## Tuning the mean nearest-neighbour distance of SnSb (rock salt) through the strain along [111] under uniaxial stress

This search seeks the strain along [111] under uniaxial stress for which the mean nearest-neighbour distance of SnSb (rock salt) equals 3.0868 Å within 0.0004 Å. All runs are PBE calculations in Quantum ESPRESSO. Only the settings -2, -1, 0, +1 and +2 % are available for calculation.

Starting at +1 %, the result is 3.0929 Å. The search has so far given a value that is too high. We used the fact that stretching a crystal usually moves its atoms apart to choose the next setting. That setting is 0 %. The result is 3.0906 Å. The last two runs, joined by a straight line, point to about -1.7 %. The closest available setting, -2 %, gives 3.0871 Å. The deviation from 3.0868 Å is within the tolerance. In total, the search took three runs.

All runs described above are collected in the following table in chronological order.

```
strain (%)  mean nearest-neighbour distance (Å)
1                                        3.0929
0                                        3.0906
-2                                       3.0871
```